Picking a crystal from crystals that contain aluminium by its Young's modulus

This search aims to find which of 12 crystals that contain aluminium reaches a Young's modulus of 221.2 GPa, to within 6.0 GPa. The calculations use r2SCAN in VASP, one crystal after another.

The table below gathers the formation energy of each candidate, taken from earlier calculations.

```
candidate       structure  formation energy (eV/atom)
Al3Cu          Cu3Au type                      -0.032
Al4SeC2S              I-4                      -0.675
ThAl                 Cmcm                      -0.374
Al3SbAs2             Cmcm                      -0.181
AlGaIn2Sb2As2        Pmm2                      -0.310
AlGa2As3             P3m1                      -0.515
Al2PN              Pmc2_1                      -1.007
AlGaInN3           P6_3mc                      -0.729
Al3GaSb2As2          Cmm2                      -0.378
InAlN2             Pmc2_1                      -0.870
AlNi            CsCl type                      -0.698
NbAlO4               P2/c                      -3.139
```

Earlier results for crystals that contain aluminium offer a useful guide: among them, a higher formation energy mostly goes with a lower Young's modulus. That pattern shapes the choice of which candidate to try. The calculation begins with AlGa2As3 and returns 117.6 GPa. The result falls short, which calls for a crystal with a lower formation energy. The choice falls on InAlN2, at -0.870 eV/atom, and the calculation gives 221.5 GPa. That is within the tolerance, so this crystal is the one the search was looking for, found after two runs.